Target: a phonon-limited resistivity at 300 K of 12.5 μΩ cm for ScP (rock salt), within 0.3 μΩ cm. Setting: pressure. Method: r2SCAN in the unnamed plane-wave code. Calculations are available only at 0, 4, 8 and 16 GPa.

The search begins at 0 GPa, with a result of 15.3 μΩ cm.
The search began at an end of the available settings. That result exceeds the target. The next candidate is 4 GPa, on the only side left. It yields 12.6 μΩ cm.
The tolerance is met, and the search ends here.